Task: find the biaxial strain in the (10-10) plane that gave MnS (NiAs type) a density of 5.51 g/cm³, to within 0.01 g/cm³. The calculations were done with LDA in CP2K. Runs could be carried out only at -1, -0.5, 0, +0.5 and +1 %, so the search was restricted to these settings.

At 0 %, the first calculation gave 5.45 g/cm³. The result so far was too low. Since stretching a crystal usually lowers its density, the next run used -0.5 %, which gave 5.51 g/cm³. The value was within the tolerance of the target, which ended the search.